# Finding the pressure at which TiC (rock salt) reaches a given shortest interatomic distance

To find the pressure that gives TiC (rock salt) a shortest interatomic distance of 2.170 Å within 0.001 Å, I ran PBE calculations in the unnamed code. The setup allows runs at -2, -1, 0, 0.9, 2.1, 4.5, 9, 15, 22.5 and 30 GPa and at no other settings.

At 0 GPa, the first run gives 2.167 Å. The value so far is too low. Since pressure usually brings the atoms closer together, the next run was -1 GPa, which gave 2.170 Å. This lies within the tolerance of the target, which ends the search.